Target: a band gap of 5.23 eV, within 0.20 eV. Candidates: 11 crystals that contain gallium. Method: PBE0 in VASP, one calculation at a time. A relaxation with r2SCAN preceded these calculations.

The table gives the mean atomic mass, known for all candidates.

```
candidate            mean atomic mass (u)
ScAlGaInAs4 (Pm)                     69.5
GaAlN2 (Pca2_1)                      31.2
AlGaInSb2P (C222_1)                  81.0
Y2AlGaO6 (R3)                        37.1
GaIn2As3 (I-4m2)                     87.4
YSc2GaN4 (Cmmm)                      38.1
Y2GaInO6 (R3)                        45.8
Al3GaIn2As3P3 (Cm)                   58.2
GaCuW2O8 (P2)                        52.4
ScGaIn2O6 (R3)                       44.0
Sc3GaO6 (R3)                         30.1
```

In crystals that contain gallium, the band gap is mostly smaller where the mean atomic mass is higher. Earlier results show this, and we use it to choose.

The first candidate is GaCuW2O8. Its band gap comes out at 2.25 eV. The result is below the target. So the next pick is Sc3GaO6, with a lower mean atomic mass of 30.1 u. It gives 6.88 eV. Draw a straight line through the last two results. The target falls at a mean atomic mass of roughly 38.0 u. Next: YSc2GaN4, with 38.1 u. It gives 2.26 eV. A straight line through the last two results puts the target at a mean atomic mass of about 33.0 u. Of the candidates left, GaAlN2 comes nearest, at 31.2 u. It gives 5.10 eV. The result is within the tolerance. The search ends with this crystal.